**Finding the share of Te replaced by Sb that gives Mg2Zn2Hg3Te7 (Cm) a desired lattice parameter b**

At which share of Te replaced by Sb does the lattice parameter b of Mg2Zn2Hg3Te7 (Cm) come to 4.444 Å, within 0.004 Å? We settle this by calculations with PBEsol in the unnamed plane-wave code. Calculations are available only at the following settings: 0, 4.76, 7.14 and 14.29 %.

We begin at 14.29 % and obtain 4.418 Å. The opening run was placed at the edge of the range of settings. Its result fell short of the target, which leaves only the settings on one side to explore. Moving to 4.76 % gives 4.456 Å. Drawing a straight line through the two most recent results, the target lies at roughly 7.8 %. At the nearest setting, 7.14 %, the result is 4.443 Å. The result lies within the tolerance of the target value, so no further runs are needed.